At what share of In replaced by Al does InAgSe2 (I-42d) have a band gap of 0.557 eV, within 0.050 eV? PBEsol runs in VASP are used to find out. The available settings are 0, 50, 75 and 100 %, and nothing in between can be run.

The first run, at 50 %, gives 0.447 eV. Too low so far. With a single point the direction is unknown, so 75 % is tried next, giving 0.708 eV. The search ends without a match. Between the neighbouring settings 50 % and 75 % the target of 0.557 eV is crossed, yet both results miss the tolerance. 50 % comes closest, at 0.447 eV. Linear interpolation puts the target near 61 %.